## Finding the pressure at which TaV2 (cubic Laves) reaches a target lattice parameter a

The task is to find the pressure at which TaV2 (cubic Laves) has a lattice parameter a of 7.079 Å, to within 0.003 Å. Calculations with r2SCAN, performed in the unnamed code, provide the answer. Runs are available at 0, 2, 4 and 6 GPa and at no other settings.

Starting at 0 GPa, the value comes out as 7.101 Å.
It is known that pressure usually shortens the lattice parameters. With the present value too high, the search therefore continues with 2 GPa, and the result is 7.078 Å.
This result lies within the tolerance of the target, and the search ends here.